# Tuning the density of states near the Fermi level of CdO (rock salt) by share of Cd replaced by Hg

For CdO (rock salt), which share of Cd replaced by Hg gives a density of states near the Fermi level of 0.27 states/eV per atom, within 0.01 states/eV per atom? Each run is an r2SCAN+SOC calculation in VASP 6.6.1. Structures: relaxed first with r2SCAN, a separate method. The set of possible settings is fixed. It consists of 25, 50, 75 and 100 %.

A first calculation at 50 % yields 0.18 states/eV per atom. Too low. A single run cannot tell which way to go. The next run is at 100 %: 0.35 states/eV per atom. The last two runs define a straight line. It hits the target near 76 %. The run at 75 %, the nearest setting, gives 0.27 states/eV per atom. The tolerance is met. The search stops here.